We searched 13 crystals of space group Pmma for one with a formation energy of -0.4525 eV/atom, within 0.1000 eV/atom, calculating the formation energy of each candidate in turn with PBEsol in VASP.

For all candidates, the mean atomic mass was available in advance, as listed in the following table.

| candidate | mean atomic mass (u) |
|---|---|
| Sc2AlInN4 | 35.97 |
| SnPb | 162.95 |
| TiCo4W | 77.91 |
| CuAuSn2 | 124.48 |
| NbWAsC | 90.92 |
| CrWO6 | 41.48 |
| Al4CdCo | 46.55 |
| PtMo | 145.52 |
| NbWCN | 75.69 |
| CsAuTe | 152.49 |
| NbPdSi2 | 63.87 |
| HfSnO4 | 60.20 |
| TiNbO4 | 34.13 |

The choice of the next candidate followed earlier results for crystals of space group Pmma, in which a higher mean atomic mass was mostly accompanied by a higher formation energy.

1. The calculation for the first candidate, Sc2AlInN4, gave -1.2118 eV/atom.
2. That was too low, so a crystal with a higher mean atomic mass came next: TiCo4W, whose mean atomic mass was 77.91 u. It gave -0.1733 eV/atom.
3. From the last two results, a linear estimate pointed to a mean atomic mass of about 66.63 u. Among the remaining candidates, NbPdSi2 was closest, with 63.87 u, and its result was -0.5171 eV/atom.

This was the crystal in question, found after three runs.